Goal: the strain along [010] under uniaxial stress at which Fe5Co2Ni3 (P2/m) has a transverse strain of 0.50 %, within 0.06 %. Calculations with PET-OMat-S in UPET. Only -2, -1, +1 and +2 % are available as settings.

Run 1, at +2 %, gives -0.62 %.

Value too low. Because a crystal that is stretched in one direction usually shrinks across it, the search moves to +1 %. Result: -0.32 %.

By a linear estimate the target lies at about -1.7 %. Next run at -2 %, the nearest setting: 0.53 %.

The target of 0.50 % is met within tolerance, so the search stops here.